Target: a mean nearest-neighbour distance of 2.7748 Å (tolerance 0.0030 Å) for TiAl (P4/mmm), adjusted through the pressure. Method: vdW-DF-cx, VASP. Within this data set, the setting takes the values 0, 2, 4, 6 and 8 GPa only.

A first run was made at 0 GPa. It gives 2.8030 Å. Because pressure usually brings the atoms closer together and the present value is too high, setting 2 GPa was taken next. It gave 2.7881 Å. Drawing a straight line through the last two points places the target at about 3.8 GPa. The run at 4 GPa, the nearest available setting, gives 2.7742 Å. With 2.7742 Å at 4 GPa, the target of 2.7748 Å is reached. The search took three runs.